## Finding the right pressure for a target density in Ni3Cu (Cu3Au type)

Using r2SCAN in the unnamed code, I looked for the pressure at which the density of Ni3Cu (Cu3Au type) equals 9.570 g/cm³ to within 0.020 g/cm³. I could only run the calculations at 0, 2, 4, 6 and 8 GPa, so the answer has to come from those settings.

At 8 GPa, the result is 9.643 g/cm³.

So far the value was too high. It is well established that pressure raises the density, so the next setting to try was 6 GPa, and it gave 9.563 g/cm³.

Since this is within the tolerance, there was no need for another run.

By interpolation between the runs, 9.570 g/cm³ itself lies at about 6.17 GPa.